The task is to find the share of Ga replaced by Al at which the formation energy of GaInSe2 (Cm) reaches -0.5267 eV/atom, within 0.0030 eV/atom, using PBE+D3(BJ) calculations in the unnamed plane-wave code. Runs are possible at 0, 33.3, 66.7 and 100 % only, so the answer has to be one of these settings.

The search begins at 0 %, with a result of -0.4625 eV/atom. Starting at the edge of the range produced a result that was too high. The search therefore continues on the one remaining side with 33.3 %, for which the calculation gives -0.4877 eV/atom.

From a linear estimate through the last two runs, the target lies near 85 %, so the next run is at 100 %, the closest setting available. It gives -0.5270 eV/atom. That result lies close enough to -0.5267 eV/atom, so no further run is needed.

In the table below, the runs described so far are listed in the order in which they were carried out.

```
share replaced (%)  formation energy (eV/atom)
0                                      -0.4625
33.3                                   -0.4877
100                                    -0.5270
```